# Control of the density of Ge2Se3S (C2) by strain along [001] under uniaxial stress

The question was at which strain along [001] under uniaxial stress the density of Ge2Se3S (C2) comes to 4.247 g/cm³, within 0.004 g/cm³. We answered it with r2SCAN calculations in the unnamed plane-wave code. Calculations are available only at -1.6, -0.8, 0, +0.8 and +1.6 %.

The initial run at 0 % resulted in 4.208 g/cm³. So far the result is too low. It is known that stretching a crystal usually lowers its density. The search therefore moves to -1.6 %. There the value is 4.250 g/cm³. This meets the tolerance. In total, the search required two runs.